This example shows how to search for the pressure that brings the lattice parameter c of Al2Fe3Mo3C2 (P-4m2) to 7.80 Å, within 0.01 Å. Each run is a MACE-MPA-0 calculation in MACE. We are limited to a fixed set of settings here, namely 0, 2, 4 and 8 GPa, so no other values can be chosen.

Our first calculation is at 0 GPa. The result is 7.88 Å.

So far the value is too high. Since pressure usually shortens the lattice parameters, the next setting to try is 4 GPa, which gives 7.84 Å.

A linear estimate from the last two runs points to about 8.0 GPa. The nearest setting we can use is 8 GPa, and it gives 7.80 Å.

This is within the tolerance, so we can stop. At 8 GPa we have 7.80 Å, after three runs in total.